The task is to find, among 16 crystals of space group I4/m, one with a formation energy of -1.101 eV/atom within 0.100 eV/atom. Each candidate is calculated in turn with HSE06 in the unnamed code.

The mean nearest-neighbour distance of each candidate is known from earlier calculations:

| candidate | mean nearest-neighbour distance (Å) |
|---|---|
| Cu4Mo | 2.511 |
| CrNi4 | 2.423 |
| Sr2TiPtO6 | 2.077 |
| Sr2AgSbO6 | 2.105 |
| Pt4W | 2.731 |
| Sr5TeSe4 | 3.111 |
| Ca2TiPtO6 | 2.033 |
| Mg4VO5 | 2.087 |
| TaAg4 | 2.839 |
| Ni4Mo | 2.502 |
| Zr5Se4 | 2.759 |
| ScTaPb2O6 | 2.130 |
| CdSn4Se5 | 2.873 |
| Hf5S4 | 2.632 |
| Ti5Se4 | 2.583 |
| Ba4MgO5 | 2.419 |

To choose the next candidate, use the trend seen earlier for crystals of space group I4/m: those with a larger mean nearest-neighbour distance mostly have a higher formation energy. For TaAg4, the first candidate, the calculation gives 0.449 eV/atom. Above the target: a smaller mean nearest-neighbour distance is needed, and Ba4MgO5, at 2.419 Å, gives -2.411 eV/atom. Next comes Hf5S4, whose mean nearest-neighbour distance of 2.632 Å is nearest to 2.611 Å, where a straight line through the last two results reaches the target. It gives -1.195 eV/atom. The search therefore ends here, after three runs, with the crystal that reaches -1.101 eV/atom.